**Adjustment of the minimum direct gap of Li3As (P6_3/mmc) by variation of the strain along [0001] under uniaxial stress**

The question is at which strain along [0001] under uniaxial stress the minimum direct gap of Li3As (P6_3/mmc) reaches 2.99 eV, within 0.01 eV. It is answered by B3LYP calculations in VASP. The calculations were done on structures that had previously been relaxed with PBEsol. The runs are restricted to 0, +1, +2 and +3 %.

The first run is made at 0 %, and 3.18 eV is obtained. Too high a value was returned by the first run, made at an extreme setting. This left settings on a single side, of which +1 % was taken next. It gave 3.08 eV. Linear estimation from the last two runs points to about +1.9 %, so +2 % is used as the nearest setting. This yields 2.99 eV. Since the tolerance is satisfied, the search stops at this point, after three runs.